The question is at which biaxial strain in the (001) plane the in-plane stress of CsPbF3 (cubic perovskite) reaches -0.718 GPa, within 0.100 GPa. This is answered by calculations with PBE+D3 in CP2K. The available settings are limited to -1.5, -0.75, +0.75 and +1.5 %.

A first calculation was made at -1.5 %, giving -1.591 GPa. The value so far is too low. Since more stretching needs more tensile stress, the next run uses +0.75 %, which gives 0.699 GPa.

A straight line through the last two runs reaches the target at about -0.64 %. The nearest available setting is -0.75 %, which gives -0.762 GPa. With this, the tolerance is satisfied and the search was stopped.